This section asks which thickness of a hydrogen-capped film with (11-20) faces gives Si3Sn (R3m) a minimum direct gap of 1.54 eV, within 0.03 eV. Each run is an HSEsol calculation in the unnamed plane-wave code. The geometries were taken from an earlier relaxation carried out with PBE. Runs are only possible at the following settings: 6.1, 8.1, 10.2 and 12.2 Å.

The first run, at 6.1 Å, gives 2.03 eV. With the first run already at an end of the range and its value too high, there was just one direction left to go. Moving that way to 10.2 Å gave 1.54 eV. That is within the tolerance, so the search stops here.